Finding the biaxial strain in the (001) plane that gives ZrHfO4 (P-4m2) a chosen band gap

The task is to find the biaxial strain in the (001) plane at which ZrHfO4 (P-4m2) has a band gap of 4.396 eV, within 0.010 eV, using PBE in VASP. Calculations are available only at -2.25, -1.5, -0.75 and 0 %.

The first run, at 0 %, gives 4.259 eV.

Too low at the end of the range: the first run leaves only one side to search. Running -0.75 % next gives 4.317 eV.

By a straight line through the last two points the target lies at about -1.77 %. The run at -1.5 %, nearest to it, gives 4.372 eV.

The last step went the right way but not far enough, so the next run is at -2.25 %. It gives 4.428 eV.

The neighbouring settings -2.25 % and -1.5 % bracket the target of 4.396 eV, but neither result lies within the tolerance. The closest is -1.5 %, with 4.372 eV. A straight line between the two results reaches the target at about -1.82 %.